## Determination of the pressure at which Ge7Sn (Cm) attains a target mean nearest-neighbour distance

The aim was to find the pressure for which the mean nearest-neighbour distance of Ge7Sn (Cm) equals 2.502 Å to within 0.001 Å. To this end, PBE calculations were run with CP2K. For this search, computations are limited to the settings 0, 0.5, 1 and 2 GPa.

The starting point was 0 GPa, for which 2.517 Å was found. So far the result is too high. It is known that pressure usually brings the atoms closer together. Accordingly, 1 GPa is chosen as the next setting, and 2.503 Å is obtained. The target of 2.502 Å is thus met within the tolerance, and the search is ended after two runs.